We search for the biaxial strain in the (0001) plane that brings the density of Cd3SeS2 (P3m1) to 5.213 g/cm³ ± 0.010 g/cm³, using Stillinger-Weber in LAMMPS. Calculations are available only at -1.5, -0.75, 0, +0.75 and +1.5 %.

At 0 %, the first calculation yields 5.161 g/cm³. The search moves to −1.5 %, because the value is too low and stretching a crystal usually lowers its density. The result there is 5.278 g/cm³. A straight line through the two latest results crosses the target at roughly −0.67 %. With −0.75 % as the nearest available setting, the run gives 5.218 g/cm³. This meets the target within the tolerance, which ends the search.